The question here is at which strain along [0001] under uniaxial stress the transverse strain of Cd5Te2Se2S (R3m) reaches 0.14 %, within 0.03 %. Calculations with PBE in VASP answer it. Since the calculations can only be done at -1, -0.5, +0.5 and +1 %, the question really comes down to which of these settings gets closest.

A first run at −1 % gives 0.30 %.

The current result is too high, and a crystal that is stretched in one direction usually shrinks across it. Putting those two together, the next setting to try was −0.5 %. It gave 0.15 %. Since this is within the tolerance, the search is finished, with two runs in total.